The aim here is to find the biaxial strain in the (0001) plane at which the volume per atom of Bi2Te3 (R-3m) reaches 35.41 Å³, to within 0.04 Å³. This was done with calculations using r2SCAN+rVV10 in VASP 6.6.1. Only a fixed set of settings was available for the calculations, namely -1, 0, +1 and +2 %, so the answer has to be one of these.

I started at 0 %, which gives 35.11 Å³. It is known that stretching a crystal usually gives it more volume. As the result up to this point was too low, this pointed towards +1 %, which gave 35.39 Å³. This lies close enough to the target of 35.41 Å³, and the search was therefore stopped after two runs.